### Tuning the mean nearest-neighbour distance of SrLi3AlTe4 (P-43m) by biaxial strain in the (001) plane

At which biaxial strain in the (001) plane does the mean nearest-neighbour distance of SrLi3AlTe4 (P-43m) come to 2.7780 Å, to within 0.0020 Å? Calculations with PBE in VASP are used to find out. Only the settings -2, -1, 0, +1 and +2 % can be run.

Run 1 at 0 % gives 2.7912 Å. So far the value is too high. It is known that stretching a crystal usually moves its atoms apart. The next setting is therefore -2 %, which gives 2.7727 Å.

A straight line through the last two points meets the target at about -1.4 %, so the next run is at -1 %, the nearest available setting. It gives 2.7818 Å. Of the available settings, -2 % and -1 % are neighbours whose results lie on either side of the target of 2.7780 Å, both outside the tolerance. -1 % gives the closest value, 2.7818 Å. The target would be reached at about -1.4 % on a straight line between the two results.

A complete list of the runs, in order of execution, follows.

| strain (%) | mean nearest-neighbour distance (Å) |
|---|---|
| 0 | 2.7912 |
| -2 | 2.7727 |
| -1 | 2.7818 |